We ask at which share of In replaced by Ga the lattice parameter a of InHgPSe (R3m) reaches 4.226 Å, within 0.003 Å. r2SCAN calculations in the unnamed plane-wave code answer this. Calculations are available only at 0, 7.69, 14.29 and 25 %.

A first run at 14.29 % yields 4.203 Å. This is too low. One run does not show which way to go. A second run at 0 % gives 4.235 Å. The results at 0 % and 14.29 % lie on either side of the target. A run at 7.69 % gives 4.218 Å. Between the neighbouring settings 0 % and 7.69 %, the result passes through the target of 4.226 Å. Neither setting is within the tolerance. The nearest result is 4.218 Å at 7.69 %. By linear interpolation, the target would be reached at about 4.1 %.